The question here is which of 12 crystals that contain tellurium has a formation energy of −1.24 eV/atom, within 0.04 eV/atom. The formation energy is calculated with PBE in GPAW 26.7.0, one candidate at a time.

The following table gives the known mean atomic mass for every candidate.

| candidate | structure | mean atomic mass (u) |
|---|---|---|
| Zn2Hg3Te4Se | Cm | 132.2 |
| CrMoTeO9 | Amm2 | 35.0 |
| Mn3TeO6 | R-3 | 38.8 |
| Ge2As2Te4S | Cm | 93.1 |
| Cd6Te2SeS3 | P3m1 | 92.1 |
| Cd3TeSe2 | Immm | 103.8 |
| GaIn3Te4 | I422 | 115.6 |
| Cd4TeSe2S | P3m1 | 95.9 |
| Sb2Te2S | C2/m | 106.2 |
| ZnCd3Te2S2 | Cmm2 | 90.2 |
| Mg4HgTe5 | Imm2 | 93.6 |
| BeCd2Te2Se | I-4m2 | 94.7 |

Since earlier results for crystals that contain tellurium show that a higher mean atomic mass mostly goes with a higher formation energy, this trend serves as a guide in the search. A first calculation for ZnCd3Te2S2 yields a formation energy of −0.53 eV/atom. The result is too high. Following the rule of thumb, we pick Mn3TeO6, which has a lower mean atomic mass of 38.8 u, and obtain −1.22 eV/atom. This is the crystal we wanted, and the search ended after two runs.